To find the biaxial strain in the (0001) plane that gives GeSnSeS3 (P3m1) a mean nearest-neighbour distance of 2.5083 Å within 0.0020 Å, I ran LDA calculations in SIESTA 5.4.2. The available settings for runs are -4.5, -3, -1.5 and 0 %, and no others.

Starting at 0 % gives 2.5385 Å. The value so far is too high. Since stretching a crystal usually moves its atoms apart, the next run was -1.5 %, which gave 2.5227 Å. The linear estimate from the last two runs is about -2.9 %. The closest setting available is -3 %, giving 2.5079 Å. That is close enough to 2.5083 Å, so no further runs are needed.

The runs above, in the order they were done:

```
strain (%)  mean nearest-neighbour distance (Å)
0                                        2.5385
-1.5                                     2.5227
-3                                       2.5079
```